## On the share of Si replaced by Ge needed for a given mean nearest-neighbour distance in Si3N4 (Fd-3m)

For Si3N4 (Fd-3m), the aim is a mean nearest-neighbour distance of 1.95 Å, within 0.01 Å, and the share of Si replaced by Ge needed for it is sought through calculations with PBE in Quantum ESPRESSO. Runs could be performed at 0, 33.3, 50, 83.3 and 100 % and at no other settings.

Starting at 33.3 %, the value obtained is 1.89 Å. Too low as it stands, the result leaves the direction open, so the next run is placed at 50 %. It gives 1.90 Å. Continuing in the same direction to 83.3 % gives 1.93 Å, since the last step did not go far enough. Further along, at 100 %, the value becomes 1.95 Å, the previous step having been too short. The result falls within the tolerance, which concluded the search.